This section describes a search among 14 crystals that contain oxygen for a mean nearest-neighbour distance of 2.2396 Å, within a tolerance of 0.0300 Å. Each candidate was calculated in turn with LDA as implemented in CP2K 2026.2.

For all candidates, the mean atomic mass is already known. The values are given in the following table.

| candidate | structure | mean atomic mass (u) |
|---|---|---|
| AlCuSnO4 | Imma | 39 |
| MnO | rock salt | 35 |
| AlBiO3 | R3c | 57 |
| ZnGeO2 | P4mm | 43 |
| CdGeH2O4 | Pm | 31 |
| CuO | rock salt | 40 |
| LaTi2O6 | I-42m | 37 |
| CdBiClO2 | P2_1/m | 78 |
| CdCO3 | R-3c | 34 |
| In2O3 | R-3c | 56 |
| CdAs2O6 | P-31m | 40 |
| KBiO3 | cubic perovskite | 59 |
| Ag2O | Pn-3m | 77 |
| AlGaO3 | R-3 | 29 |

In earlier results for crystals that contain oxygen, the mean atomic mass and the mean nearest-neighbour distance mostly rise together, so that a higher mean atomic mass goes with a larger mean nearest-neighbour distance. We use this to pick candidates.

The first candidate is CuO, whose mean nearest-neighbour distance comes out as 2.0743 Å. Since the result is too low, we moved to a higher mean atomic mass and calculated In2O3 (56 u), obtaining 2.1209 Å. This is too low, so the next candidate should have a higher mean atomic mass. We chose AlBiO3, with a mean atomic mass of 57 u, which gives 1.9596 Å. For AlBiO3, the value moved away from the target instead of toward it. Clearly the mean atomic mass is not the only factor, but the search goes on. Since the result is too low, we moved to a higher mean atomic mass and calculated Ag2O (77 u), obtaining 2.0229 Å. Too low a value calls for a higher mean atomic mass. The next candidate is CdBiClO2, at 78 u, and it gives 2.2420 Å. This crystal is the one we were looking for, and the search ends here.